At which number of layers does the band gap of WMoSe4 (Pmmn) reach 1.26 eV, to within 0.02 eV? Calculations with r2SCAN+D3(BJ)-ATM in the unnamed plane-wave code answer the question. The available runs cover 1, 2, 3 and 5 layers and nothing in between.

The search opens at 2 layers, where the result is 1.40 eV. To see which way the value moves after a first result that is too high, we add a run at 3 layers and obtain 1.26 eV. With the target reached within the tolerance, no further runs are needed. In total the search took two runs.